A search was made for the biaxial strain in the (0001) plane that brought the minimum direct gap of AlGaO3 (R3c) to 4.347 eV, within 0.010 eV, using calculations with LDA in ABINIT. Runs were possible only at the following settings: -1, -0.5, 0, +0.5 and +1 %.

The first run, at 0 %, gave 4.288 eV.

This was lower than the target. A single result did not show in which direction to move, so the calculation was repeated at +1 %, which gave 4.137 eV.

A linear estimate put the target at approximately −0.39 %. The closest setting that could be used was −0.5 %, where the result was 4.352 eV.

As this was within the tolerance, the search stopped at that point.

The runs were made in the order shown in the table below.

| strain (%) | minimum direct gap (eV) |
|---|---|
| 0 | 4.288 |
| 1 | 4.137 |
| −0.5 | 4.352 |